## Tuning the minimum direct gap of La2HfPbO6 (R-3) through the biaxial strain in the (0001) plane

This part of the report searches for the biaxial strain in the (0001) plane that gives La2HfPbO6 (R-3) a minimum direct gap of 2.546 eV, within 0.020 eV, based on calculations with PBE in VASP 6.6.1. Only the settings -1.5, 0, +1.5 and +3 % were available for the runs.

I started with a run at 0 %, which gives 2.763 eV. Since the value is too high and a single run cannot tell which direction to move in, a second run at +1.5 % was needed, and it gives 2.653 eV. The last two runs give a straight line that meets the target at roughly +3.0 %, and the run at the closest available setting, +3 %, gives 2.544 eV. This is close enough to the target of 2.546 eV, so the search ended after three runs.

The table below lists all of the runs described above, in the order in which they were carried out.

```
strain (%)  minimum direct gap (eV)
0                             2.763
1.5                           2.653
3                             2.544
```